This search goes through 9 crystals that contain aluminium, one at a time, until one shows a mean nearest-neighbour distance of 1.9453 Å within 0.0300 Å. Method: RPBE in VASP 6.6.1.

Candidates with their known mean atomic mass:

| candidate | structure | mean atomic mass (u) |
|---|---|---|
| AlBN2 | Cm | 16.5 |
| AlFeMo | I4mm | 59.6 |
| AlRu | CsCl type | 64.0 |
| AlInAs2 | P-4m2 | 72.9 |
| Al3Ir | P6_3/mmc | 68.3 |
| Al2RhIr | P4/mmm | 87.3 |
| AlInAs2 | R3m | 72.9 |
| AlBP2 | P3m1 | 24.9 |
| AlBSbP | P3m1 | 47.6 |

In crystals that contain aluminium, mean atomic mass is a useful guide, since earlier results mostly pair a higher mean atomic mass with a larger mean nearest-neighbour distance. AlBSbP is calculated first and gives 2.1839 Å. That is too high, so the next candidate should have a lower mean atomic mass: AlBP2, with 24.9 u, which gives 2.1055 Å. Since the value is too high, AlBN2 is tried next for its lower mean atomic mass of 16.5 u. It gives 1.6799 Å. Target 1.9453 Å not reached. The rule behind the search and the results to date point to a mean atomic mass between 16.5 u and 24.9 u. No untried candidate lies there. The closest result came from AlBP2, with 2.1055 Å.